## Mean nearest-neighbour distance of crystals of space group Cm: screening for a target value

A crystal with a mean nearest-neighbour distance of 2.1253 Å (tolerance 0.0300 Å) is sought among 14 crystals of space group Cm. Each candidate is calculated in turn, using SevenNet-l3i5 in SevenNet 0.13.0.

For every candidate the mean atomic mass is known beforehand. It is given below.

```
candidate      mean atomic mass (u)
Mg2SnSe2O2                       51
Cd2FeAgTe4                      112
SiGe3Sn2                         81
Ta3CN2                           97
MgZnHg3Te5                      133
Cu2HgSiTeSeS2                    78
GaIn5SbAs4P                      91
Al2GaInO6                        33
Al2In4Sb3N3                      77
In3SbAsP                         95
Ni2Pt7Ir                        168
AlGa4SbAs4                       73
AlGa5PN5                         40
ScAlGa2O6                        31
```

The selection was guided by earlier results for crystals of space group Cm, according to which those with a higher mean atomic mass mostly have a larger mean nearest-neighbour distance.

The first candidate is Al2In4Sb3N3. Its mean nearest-neighbour distance comes out as 2.2488 Å.

Too high. Next is AlGa4SbAs4, whose mean atomic mass is lower (73 u). Result: 2.5058 Å.

The result for AlGa4SbAs4 moved away from the target, against the rule of thumb. The mean atomic mass is therefore not all that counts. The search is continued. To bring the value down, ScAlGa2O6 is calculated (mean atomic mass 31 u, lower): 1.8624 Å.

The target corresponds, by a straight line through the two latest results, to a mean atomic mass of about 48 u. Mg2SnSe2O2 is closest at 51 u. It gives 2.1267 Å.

This matches the target within the tolerance, and the search ends with this crystal.